The aim is to establish, by r2SCAN calculations in VASP, the biaxial strain in the (0001) plane at which the band gap of LaLuAl2O6 (R32) equals 5.51 eV to within 0.01 eV. The geometries used here are those obtained from an earlier relaxation with PBE. Calculations can only be run at the following settings: 0, +1, +2 and +3 %.

The initial run was made at +1 % and gave 5.44 eV.

The result falls short of the target, but one run cannot show the trend. A second run at +3 % gives 5.31 eV.

Drawing a straight line through the two most recent results puts the target near −0.1 %. At 0 %, the closest available setting, the result is 5.50 eV.

The value falls within tolerance, which concludes the search after three runs.